## Volume per atom of SiGe4 (Imma) as a function of biaxial strain in the (001) plane

Search for the biaxial strain in the (001) plane that brings the volume per atom of SiGe4 (Imma) to 22.624 Å³, within 0.090 Å³. The values are calculated with PET-OMat-S in UPET. The set of possible settings is fixed. It consists of -3, -1.5, 0, +1.5 and +3 %.

The first run is at +3 %. It gives 23.946 Å³. Because stretching a crystal usually gives it more volume and the current value is too high, the next setting to try is 0 %. This yields 23.113 Å³.

From the last two runs, a straight line puts the target at about -1.8 %. At -1.5 % the value is 22.672 Å³. The run at -1.5 % gives 22.672 Å³. This meets the target of 22.624 Å³. The search took three runs.